# Finding the biaxial strain in its plane that gives GaTe (single layer) a chosen film height

The question is which biaxial strain in its plane brings the film height of GaTe (single layer) to 4.95 Å, within 0.01 Å. Calculations with PBE in CP2K answer it. The available settings are -2.4, -1.2, 0, +1.2 and +2.4 %. No others can be run.

Starting at -1.2 % yields 5.07 Å. The result lies above the target. With one point, the trend is unknown. The next run, at -2.4 %, gives 5.12 Å. A straight line through the last two runs reaches the target near +1.7 %. The nearest available setting is +1.2 %. It gives 4.99 Å. A straight line through the last two results points to roughly +2.3 %. The next run uses +2.4 %, the nearest setting. It yields 4.95 Å. The value falls inside the tolerance. The search took four runs in all.